### Worked example: searching crystals of space group C2 for a given effective hole mass

Using GPAW and PBEsol, the effective hole mass of 12 crystals of space group C2 is calculated candidate by candidate until one reaches 2.17 mₑ within 0.10 mₑ. All geometries come from an earlier relaxation with PBE. Here are the candidates together with their band gap, taken from earlier calculations.

| candidate | band gap (eV) |
|---|---|
| K4Na4SiGe3As8 | 0.62 |
| Ga6AsP5 | 1.31 |
| SiGe3S8 | 1.46 |
| Bi2AsPO8 | 3.20 |
| Si2GeCO8 | 4.42 |
| Au2SbAsO8 | 1.72 |
| InB3O6 | 3.19 |
| Al2Ga3In3P8 | 1.30 |
| ScB3O6 | 4.19 |
| LuYSi2O7 | 4.63 |
| NaGaP2S7 | 1.89 |
| Si3GeO8 | 4.64 |

For crystals of space group C2, a larger band gap mostly goes with a larger effective hole mass, as earlier results show. We use this to choose.

The first candidate is Ga6AsP5, whose effective hole mass comes out as 0.17 mₑ. Too low, then. Next is LuYSi2O7, whose band gap of 4.63 eV is larger, and it yields 2.57 mₑ. Drawing a straight line through the last two points suggests a band gap of roughly 4.08 eV. We take ScB3O6, with 4.19 eV, and obtain 2.21 mₑ. That result matches the target of 2.17 mₑ, and the search stops after three runs.